This page tracks a search: what strain along [0001] under uniaxial stress brings the uniaxial stress of TaNb3N4 (P-6m2) to -11.353 GPa, to within 1.000 GPa? The calculations use PBEsol in VASP 6.6.1. The workflow accepts only -1.5, -0.75, +0.75 and +1.5 % as settings, so the answer has to come from this list.

We begin with -0.75 %, which gives -5.866 GPa.

With the value too high, we turn to -1.5 %, because more stretching needs more tensile stress. This run gives -11.959 GPa.

This lies within the tolerance, so the search stops here after two runs.